### Locating the share of Hf replaced by Al at which Hf5NbC6 (C2/m) reaches a set Poisson's ratio

Using MACE with MACE-MPA-0, we vary the share of Hf replaced by Al for Hf5NbC6 (C2/m) until its Poisson's ratio comes to 0.31, within 0.01. The available runs cover 20, 60, 80 and 100 % and no other settings.

The search begins at 100 %, which gives 0.34. Run one was made at the edge of the available settings. Its value was too high, which leaves settings on one side only. Setting 60 % comes next and gives 0.28.

From the last two runs, a linear estimate gives 80 %. At 80 %, the closest available setting, the result is 0.31. With this, the target is met and the search is complete.